Target maximum zone-centre phonon frequency without LO shift within crystals of space group R-3m

Target: a maximum zone-centre phonon frequency without LO shift of 594.25 cm⁻¹, within 9.00 cm⁻¹, among 9 crystals of space group R-3m. Candidates are run one by one with PBE in CP2K. For each candidate, the bulk modulus from earlier calculations is as follows.

\begin{tabular}{lr}
\hline
candidate & bulk modulus (GPa) \\
\hline
Sb & 33.07 \\
HgPbTe2 & 40.37 \\
Al4Cd & 63.53 \\
Ni3SnPbS2 & 60.88 \\
Sn2SeS & 50.46 \\
LiGaS2 & 56.92 \\
ZnGeN2 & 183.12 \\
ScCuTe2 & 57.88 \\
Ge2SeS & 61.27 \\
\hline
\end{tabular}

The choice is guided by earlier results for crystals of space group R-3m: where the bulk modulus is higher, the maximum zone-centre phonon frequency without LO shift is mostly higher as well.

1. For HgPbTe2, the first candidate, the result is 98.50 cm⁻¹.
2. To bring the value up, ZnGeN2 follows, whose bulk modulus of 183.12 GPa is higher. Result: 594.20 cm⁻¹.

This is the crystal that was sought, and the search ends.